Which of 12 crystals that contain selenium has a minimum direct gap of 0.29 eV, within 0.07 eV? The minimum direct gap is calculated for one candidate at a time with PBEsol in GPAW 26.7.0.

Before the search begins, the formation energy of each candidate is taken from earlier calculations and listed in the table that follows.

| candidate | formation energy (eV/atom) |
|---|---|
| Cd3SeS2 (I-4m2) | -0.611 |
| Li2AlInSe4 (I-4) | -0.946 |
| Sn4TeSeS2 (Pm) | -0.396 |
| LiAsSe2 (R3m) | -0.516 |
| Ba4Y2ScSbSe10 (Cm) | -1.711 |
| CaScBiTe2Se2 (P2/m) | -1.095 |
| Tl2SiSe3 (P-1) | -0.415 |
| Cd3TeSeS (Cm) | -0.513 |
| Ge2Bi2Te3Se2 (Cm) | -0.157 |
| Zn6SeS5 (P3m1) | -0.795 |
| Na2CdSe2 (Ibam) | -0.850 |
| PbSeO4 (C2/c) | -0.892 |

In earlier results for crystals that contain selenium, the minimum direct gap mostly falls as the formation energy rises, so that a higher formation energy goes with a smaller minimum direct gap. The candidates are chosen accordingly.

Starting with PbSeO4, the calculated minimum direct gap is 3.40 eV. To bring the value down, the next candidate should have a higher formation energy. The choice is Ge2Bi2Te3Se2, at -0.157 eV/atom, which gives 0.25 eV. This crystal is the one that was looked for, so the search ends here.